The aim is to find the share of Pt replaced by Pd at which PtAs2 (Pa-3) has a volume per atom of 18.245 Å³ (within 0.008 Å³), using r2SCAN calculations carried out with VASP 6.6.1. Runs are restricted to 0, 25, 50, 75 and 100 %.

The search begins at 25 %, where the result is 18.125 Å³. A second run at 50 % is needed, since the first value lies below the target and says nothing about the direction. It returns 18.162 Å³. The last step went in the right direction but not far enough, so the next run is at 75 %, which gives 18.204 Å³. A linear estimate from the last two points puts the target near 99 %, so the next run is at 100 %, the closest available setting. It yields 18.245 Å³. Since this is within the tolerance, no further runs are needed, and the search is complete after four runs.

The table below collects every run from the preceding text, in the order of execution.

```
share replaced (%)  volume per atom (Å³)
25                                18.125
50                                18.162
75                                18.204
100                               18.245
```